The target is a minimum direct gap of 4.58 eV ± 0.20 eV. Among 9 crystals of space group P3m1, candidates are calculated one by one using HSEsol (unnamed code). Structural relaxation was performed with r2SCAN before the property calculations.

The mean atomic mass of each candidate is known beforehand and listed below.

```
candidate   mean atomic mass (u)
AlGaBN3                     24.9
In2AsP                      83.9
Zn3TeS2                     64.6
La2Y2Sc2O9                  46.0
AlInBN3                     32.4
Ga2BSbAs2                   70.3
In3As2P                     87.5
La2Y2Al2O9                  43.6
La2Lu2Y2O9                  63.3
```

Candidates are ordered using a trend found earlier for crystals of space group P3m1, in which a higher mean atomic mass mostly goes with a smaller minimum direct gap.

Initial candidate: In2AsP, with 0.65 eV.

The last value lies below the target. Moving to a lower mean atomic mass, AlInBN3 (32.4 u) is calculated, and 2.22 eV is obtained.

The value falls short of the target. AlGaBN3, whose mean atomic mass is lower at 24.9 u, is calculated next. It gives 4.68 eV.

The crystal therefore matches the target of 4.58 eV within tolerance, after three runs.